Exercise: which of 13 point defects in crystals that contain beryllium has a defect formation energy of 2.470 eV, within 0.200 eV? The defect formation energy is calculated with MACE-MPA-0 in MACE, one candidate at a time. From earlier calculations, the candidates have the following values of outward shift of the neighbours.

| candidate | crystal structure | defect | mean outward shift of neighbours (Å) |
|---|---|---|---|
| BeSO4 | I-4 | Be vacancy, cell of 29 atoms | 0.137 |
| ZnBeO2 | P3m1 | Zn vacancy, cell of 35 atoms | 0.022 |
| CaBe2Ge2 | P4/nmm | Ge vacancy (5-fold site), cell of 29 atoms | 0.088 |
| Be4Se3S | P-43m | Be vacancy, cell of 63 atoms | 0.024 |
| ZrBe5 | P6/mmm | Be vacancy (8-fold site), cell of 53 atoms | 0.007 |
| MnBe2Co | Heusler | Mn vacancy, cell of 31 atoms | −0.187 |
| Be | hcp | Be vacancy, cell of 71 atoms | −0.002 |
| ZnBeS2 | P3m1 | Be-on-Zn antisite, −3% biaxial strain in the (0001) plane, cell of 36 atoms | −0.168 |
| BeGeAsP | R3m | Be-on-Ge antisite, cell of 28 atoms | −0.151 |
| Zn3Be2Te3Se2 | R3m | Be vacancy (next to 1 Se and 3 Te), cell of 29 atoms | 0.059 |
| Be2SiGeAs4 | I-4 | Si-on-Be antisite (site 2 of 2), cell of 40 atoms | 0.129 |
| CaBe2As2 | P-3m1 | As vacancy, cell of 44 atoms | 0.278 |
| TiBeB | P-6m2 | Ti-on-Be antisite, cell of 24 atoms | 0.146 |

Guide: in earlier results for point defects in crystals that contain beryllium, the defect formation energy is mostly higher where the outward shift of the neighbours is larger. We start with the Be vacancy in BeSO4: 7.491 eV. This is too high, so a crystal with a smaller outward shift of the neighbours comes next: the Mn vacancy in MnBe2Co, with an outward shift of the neighbours of −0.187 Å. It gives 1.241 eV. The last two results, on a straight line, meet the target at an outward shift of the neighbours of about −0.123 Å. Nearest among those left: the Be-on-Ge antisite in BeGeAsP, −0.151 Å, giving −0.026 eV. The Be-on-Ge antisite in BeGeAsP goes the wrong way, contrary to the rule of thumb. So outward shift of the neighbours is not the whole story. We go on. Since the value is too low, the Be vacancy in ZrBe5 follows, its outward shift of the neighbours being larger at 0.007 Å. It yields 1.819 eV. By a straight line through the last two points, the target needs an outward shift of the neighbours near 0.063 Å. The Be vacancy in Zn3Be2Te3Se2, with 0.059 Å, is closest among the rest and yields 2.032 eV. This is too low, so a crystal with a larger outward shift of the neighbours comes next: the Ge vacancy in CaBe2Ge2, with an outward shift of the neighbours of 0.088 Å. It gives 2.498 eV. The search ends here: this crystal is the one sought, after six runs.